### Searching crystals of space group C2/c for a target band gap

Among 11 crystals of space group C2/c, one with a band gap of 2.525 eV is sought, within 0.100 eV. The candidates are calculated one by one with PBEsol in VASP.

Each candidate has a known mean nearest-neighbour distance from previous calculations. The table shows these values.

```
candidate  mean nearest-neighbour distance (Å)
Sc2AlN3                                 2.1249
Ba2TeO5                                 2.1079
Hg2P3Cl                                 2.4119
CaPb2O5                                 2.1070
RbNaTiO3                                2.0876
HfMo2O8                                 1.8276
SnSiO4                                  1.7193
Ca2InPd2                                2.8117
ScGaO3                                  1.8658
LaNbO4                                  1.9737
Au2GeO2                                 2.0109
```

The choice of candidate relies on earlier results for crystals of space group C2/c. In those results, the band gap is mostly smaller where the mean nearest-neighbour distance is larger.

The first crystal tried is Sc2AlN3, with a band gap of 0.422 eV. This lies below the target. Next is SnSiO4, whose mean nearest-neighbour distance is smaller, at 1.7193 Å. Its result is 2.593 eV. The result is within the tolerance of the target. This crystal is the answer, found after two runs.